This entry searches 13 crystals that contain zirconium for a formation energy of -1.014 eV/atom. A deviation of 0.090 eV/atom is accepted. Each candidate is calculated in turn with PBEsol in CP2K. The table below lists one value per candidate. That value is the mean nearest-neighbour distance, taken from earlier calculations.

| candidate | structure | mean nearest-neighbour distance (Å) |
|---|---|---|
| ZrHfCN | Cm | 2.280 |
| ZrTiN2 | P-6m2 | 2.177 |
| ZrW2N3 | I4/mmm | 2.129 |
| Zr3VRuMoSi3 | Pm | 2.583 |
| ZrTiRe4 | P6_3mc | 2.698 |
| ZrTaCN | P4/mmm | 2.232 |
| ZrTaPb2O6 | P4/mmm | 2.190 |
| ZrTiSn2O6 | Fm-3m | 2.146 |
| BaZrAl2O6 | R32 | 2.006 |
| ZrHfC2 | P4/mmm | 2.324 |
| Sr2ZrTiO6 | Amm2 | 2.075 |
| ZrGe3O8 | Cm | 1.853 |
| ZrHf2Pb3O9 | Amm2 | 2.116 |

The choice of candidate follows a rule for crystals that contain zirconium. In earlier results, a larger mean nearest-neighbour distance mostly came with a higher formation energy.

First, ZrTiRe4 is calculated. It gives -0.261 eV/atom. This is above the target. The next candidate should have a smaller mean nearest-neighbour distance. The choice is ZrHfC2 (2.324 Å), which gives -1.013 eV/atom. This result meets the target of -1.014 eV/atom. The search ends with this crystal.